Goal: find the biaxial strain in the (001) plane at which the net spin moment per atom of NbCoCu (Imma) reaches 0.108 μB, within 0.001 μB. Calculations with PBEsol in VASP answer this. The settings open to us are limited to -1.6, -0.8, 0, +0.8 and +1.6 %.

First run at +0.8 % gives 0.106 μB. The value is below the target. A single run says nothing about direction, so -0.8 % is tried as well and gives 0.052 μB. Wrong direction. Going to the other side, to +1.6 %, gives 0.108 μB. This is within the tolerance, so the search ends.